We searched 8 crystals that contain lithium for a maximum zone-centre phonon frequency without LO shift of 215.2 cm⁻¹ within 20.0 cm⁻¹, calculating one candidate at a time with PET-OMat-S in UPET 0.3.1.

From earlier calculations, the candidates have the following mean nearest-neighbour distances:

| candidate | structure | mean nearest-neighbour distance (Å) |
|---|---|---|
| Li2ZnAg4Pb | R-3m | 2.731 |
| Li2NbBiO6 | Fm-3m | 2.177 |
| LiSnBO4 | I-4 | 1.631 |
| Li4BrCl3 | R-3m | 2.608 |
| LiAu5 | F-43m | 2.896 |
| LiGa2Pd | Heusler | 2.674 |
| Li2MnCoP2 | P-4m2 | 2.355 |
| Li2IrOsO6 | R3 | 1.934 |

The choice is guided by earlier results for crystals that contain lithium: where the mean nearest-neighbour distance is larger, the maximum zone-centre phonon frequency without LO shift is mostly lower. Starting with Li2NbBiO6, the maximum zone-centre phonon frequency without LO shift comes out as 837.4 cm⁻¹. Above the target, hence LiAu5 next, whose mean nearest-neighbour distance of 2.896 Å is larger. Result: 224.3 cm⁻¹. The target, 215.2 cm⁻¹, is met within tolerance, so the search ends with this crystal after two runs.